The goal is the strain along [001] under uniaxial stress that brings the minimum optical phonon frequency of TiRuO4 (P-42_1m) to 91 cm⁻¹, within 1 cm⁻¹. We calculate with PBE in the unnamed code. The data set contains runs at -1, -0.5, 0, +0.5 and +1 % only.

The first run, at 0 %, gives 97 cm⁻¹. The value lies above the target. A single run cannot tell the direction, so we try -1 % next and obtain 108 cm⁻¹. A straight line through the last two runs reaches the target at about +0.55 %. The nearest available setting is +0.5 %, which gives 91 cm⁻¹. The result is close enough to the target, and no further run is needed.